This section looks for a crystal among 16 crystals that contain rubidium whose elastic constant C12 is 80.5 GPa, within 3.0 GPa. Candidates are calculated one after another with SevenNet-l3i5+D3(BJ) in SevenNet 0.13.0.

Earlier calculations give the formation energy for every candidate, as listed here.

```
candidate,structure,formation energy (eV/atom)
RbTlO,P4/nmm,-0.86
RbHf2AlS6,P4/mmm,-1.34
CsRbCl2,P4/mmm,-2.08
Rb3Cr2Cl9,P6_3/mmc,-1.69
RbN3,P4/mmm,-0.27
RbHf2AlO6,P4/mmm,-2.96
RbGaH8N4,P4/n,-0.44
RbLiIBr,R3m,-1.68
Cs3RbO2,R-3m,-1.08
RbN3,R-3m,-0.27
RbNaHI,P4mm,-0.85
RbNaI2O8,R-3m,-0.78
CsRbF2,P4/mmm,-2.68
Rb3W2Cl9,P6_3/mmc,-1.45
RbNaTa2O6,P4/mmm,-2.66
Rb2KAsCl6,Fm-3m,-1.60
```

Within crystals that contain rubidium, earlier results point to a lower elastic constant C12 for those with a higher formation energy, in most cases. This serves as a guide in the search.

The first candidate is RbNaI2O8, and its elastic constant C12 comes out as 8.2 GPa.

Too low. The search turns to RbHf2AlO6, whose formation energy of −2.96 eV/atom is lower, and finds 82.2 GPa.

This crystal is the one that was looked for, found after two runs.